# Target minimum direct gap of MgZnO2 (R3m) and the corresponding thickness of a film with (11-20) faces

For MgZnO2 (R3m), the thickness of a film with (11-20) faces that brings the minimum direct gap to 1.979 eV within 0.010 eV was sought through calculations with PBEsol in Quantum ESPRESSO. Results can be obtained at 4.9, 6.5, 8.1 and 9.7 Å, and at no other settings.

A first run was made at 6.5 Å and gave 2.163 eV. As the value was too high and the direction of change was not yet known, a second run was made at 4.9 Å. It gave 2.260 eV.

The last step went in the wrong direction, so the next run was made on the other side, at 8.1 Å. It gave 2.051 eV. The direction proved correct but the step too small, and a further run at 9.7 Å gave 1.985 eV. This result is within the tolerance, so the search was concluded.